At which biaxial strain in the (100) plane does the in-plane stress of MgZn7O8 (Cm) reach -1.33 GPa, within 0.30 GPa? This section answers the question with r2SCAN calculations in VASP 6.6.1. Calculations are available only at -1.6, -0.8, +0.8 and +1.6 %.

At +1.6 %, the starting point, the value is 2.95 GPa.

It is known that more stretching needs more tensile stress. Given a result that is too high, the search continued with -0.8 %, which gave -1.41 GPa.

This lies within the tolerance, and the search ends after two runs.

An interpolation between the calculated points puts exactly -1.33 GPa at about -0.756 %.